# Which pressure gives Sb4Te3Se3 (C2/m) the required lattice parameter a

The task is to find the pressure at which the lattice parameter a of Sb4Te3Se3 (C2/m) reaches 19.2211 Å, within 0.0400 Å. MACE-MPA-0+D3(BJ) calculations in MACE 0.3.16 provide the answer. The available runs cover 0, 1.5, 3 and 6 GPa and no settings in between.

At 0 GPa, the first run yields 19.8611 Å. The current result is too high, and pressure usually shortens the lattice parameters. The search therefore tries 1.5 GPa next and obtains 19.4625 Å. A straight line through the last two runs reaches the target at about 2.4 GPa. The nearest available setting is 3 GPa, which gives 19.2345 Å. The result lies within the tolerance, which ends the search after three runs.